We look for the strain along [100] under uniaxial stress that gives Ba2TaBiO6 (C2/m) a static permittivity of 67.2, to within 0.7. Each run is a PBEsol calculation in VASP 6.6.1. We may pick from -1, 0, +1 and +2 %. No other setting can be run.

The search begins at +2 %, with a result of 81.7.

At the end of the range, the first run gave a value that is too high. That leaves settings on one side only. Next is 0 %, which gives 70.0.

The change helped, but the target is not reached yet. Next is -1 %, further along. It gives 67.1.

It meets the tolerance. In total the search took three runs.